The aim is to find, among 11 crystals of space group I4/mmm that contain arsenic, a crystal with an elastic constant C33 of 161.98 GPa within 5.00 GPa. Candidates are calculated one after another with PET-OMat-S in UPET.

Earlier calculations give the volume per atom for every candidate, as shown in the table.

| candidate | volume per atom (Å³) |
|---|---|
| Hf4As4C | 25.88 |
| Ba2Ca3As2O2 | 25.36 |
| CaMnBiAs | 24.58 |
| ScPd7As2 | 16.73 |
| Ba2Cu3As2O2 | 18.74 |
| Zr4As4C | 26.53 |
| LaMnBiAs | 25.06 |
| K5Cd2As3 | 31.49 |
| Cs5Cd2As3 | 38.10 |
| Ca4As2O | 23.06 |
| Na5Cd2As3 | 24.41 |

For crystals of space group I4/mmm that contain arsenic, earlier results suggest that the volume per atom and the elastic constant C33 tend to move in opposite directions. Candidates with a larger volume per atom are therefore expected to have a lower elastic constant C33.

1. The first candidate is Ba2Ca3As2O2, and its elastic constant C33 comes out as 59.00 GPa.
2. The value falls short of the target, so the next choice is ScPd7As2, whose volume per atom is smaller at 16.73 Å³. Its result is 171.75 GPa.
3. A linear estimate based on the last two results points to a volume per atom of about 17.48 Å³, and Ba2Cu3As2O2, the nearest remaining candidate at 18.74 Å³, yields 73.55 GPa.

No match was found. The expected volume per atom lies between 16.73 Å³ and 18.74 Å³, based on the results collected and on the rule that steered the search. None of the candidates not yet tried falls inside this interval. The one that came closest was ScPd7As2, with 171.75 GPa.